**Finding the biaxial strain in the (110) plane that gives Sn (I4/mmm) a target strain normal to the plane**

The search looks for the biaxial strain in the (110) plane that brings the strain normal to the plane of Sn (I4/mmm) to -2.31 % within 0.30 %, using r2SCAN calculations in VASP. Only the settings -2.4, -1.2, +1.2 and +2.4 % are available for runs.

The search starts at -1.2 % with a result of 1.44 %. The value is too high, and a crystal that is stretched in a plane usually gets thinner across it. The next setting is therefore +1.2 %, with a result of -1.54 %. Since the last step fell short, the next run goes on to +2.4 % and gives -3.18 %. The results for +1.2 % and +2.4 % bracket -2.31 %, and no setting lies between them. Both miss the tolerance. +1.2 % is the closer, at -1.54 %. A straight line through the two results crosses the target at about +1.8 %.